Biaxial strain in the (0001) plane as a control on the minimum direct gap of BaAlGeH (P3m1)

Using r2SCAN in VASP 6.6.1, we look for the biaxial strain in the (0001) plane that brings the minimum direct gap of BaAlGeH (P3m1) to 1.528 eV, allowing a tolerance of 0.010 eV. Calculations are available only at the following settings: -2, -1, 0, +1 and +2 %.

Starting at 0 %, the result is 1.426 eV. As the result is too low and the direction of change is not yet known, a second calculation at -2 % follows, giving 1.534 eV.

That result is close enough to the target, so no further runs are needed. In total the search took two runs. Interpolated between the runs, the setting for exactly 1.528 eV is about -1.89 %.